Dependence of the volume per atom of Ge4Sn3Te6Se (Cm) on biaxial strain in the (001) plane

A series of PET-MAD-S 1.6 calculations with UPET 0.3.1 was used to identify the biaxial strain in the (001) plane at which the volume per atom of Ge4Sn3Te6Se (Cm) comes to 28.887 Å³, within 0.040 Å³. Calculations are available only at the following settings: -3, -2, -1 and 0 %.

The first run, at 0 %, gives 29.545 Å³. It is known that stretching a crystal usually gives it more volume. As the value so far was too high, the search moved to -1 %, where the result was 29.273 Å³. The straight line through the last two points meets the target at roughly -2.4 %. We therefore ran -2 %, the nearest available setting, and obtained 28.996 Å³. The value approached the target but did not reach it. A run further along, at -3 %, gives 28.806 Å³. Although the target of 28.887 Å³ is bracketed by the results at the adjacent settings -3 % and -2 %, neither result lies within the tolerance. Of the two, -3 % comes closest, giving 28.806 Å³. Interpolating linearly between them places the target near -2.6 %.